**Selecting from crystals that contain fluorine by refractive index at 589 nm with excitons**

Runs with HSE06+BSE in VASP are used to find a crystal with a refractive index at 589 nm with excitons of 1.799, within 0.020. There are 11 crystals that contain fluorine to choose from, and they are calculated one at a time. The structures used here come from an earlier relaxation with HSE06.

The candidates and their known mean atomic mass are listed below.

| candidate | structure | mean atomic mass (u) |
|---|---|---|
| InAsF6 | R-3 | 37.97 |
| PbF2 | fluorite | 81.73 |
| LiBF4 | Cmcm | 15.62 |
| SrF2 | fluorite | 41.87 |
| InSbF6 | R-3 | 43.82 |
| SrCaF4 | P4/nmm | 33.95 |
| BaSnF6 | R-3m | 46.25 |
| BaSiF6 | R-3m | 34.93 |
| Ca3PbF8 | Pm-3m | 39.95 |
| NaBF4 | Cmcm | 18.30 |
| CaPb3F8 | Pm-3m | 67.81 |

The choice of candidates is guided by earlier results. For crystals that contain fluorine, those with a higher mean atomic mass mostly have a higher refractive index at 589 nm with excitons. The search starts with CaPb3F8. The result is 1.941. The result is too high. So the search turns to a lower mean atomic mass. The choice is InSbF6, at 43.82 u. Its result is 1.826. A linear estimate gives about 38.19 u for the mean atomic mass. Among the remaining crystals, InAsF6 at 37.97 u is nearest. It gives 1.786. The tolerance is met. The search ends after three runs.